I look for a maximum zone-centre phonon frequency without LO shift of 134.7 cm⁻¹, within 9.0 cm⁻¹, among 11 crystals that contain iodine. Each candidate is calculated separately with PBEsol in Quantum ESPRESSO 7.5.

The volume per atom of every candidate is already known from earlier calculations. I list them here.

| candidate | volume per atom (Å³) |
|---|---|
| Ca2SbI (P3m1) | 37.6 |
| Tl2IBr (P4/mmm) | 38.2 |
| KTlI2 (P-3m1) | 41.9 |
| Ag2HgI4 (I-4) | 35.7 |
| TlAgI2 (I4/mcm) | 31.9 |
| Cs2IBr (Heusler) | 42.2 |
| Pb2IN (R-3m) | 24.8 |
| PbIF (P4/nmm) | 26.2 |
| Zn2PI (P3m1) | 24.9 |
| CsCdI2Br (Pmmm) | 37.7 |
| CaI2 (Pnnm) | 39.8 |

Previous results for crystals that contain iodine link volume per atom and maximum zone-centre phonon frequency without LO shift. Those with a larger volume per atom mostly have a lower maximum zone-centre phonon frequency without LO shift, and I choose on that basis.

I begin with Pb2IN and get a maximum zone-centre phonon frequency without LO shift of 294.7 cm⁻¹. That is above the target. Next is Ag2HgI4, with a larger volume per atom of 35.7 Å³. Result: 131.0 cm⁻¹. This crystal fits, which ends the search.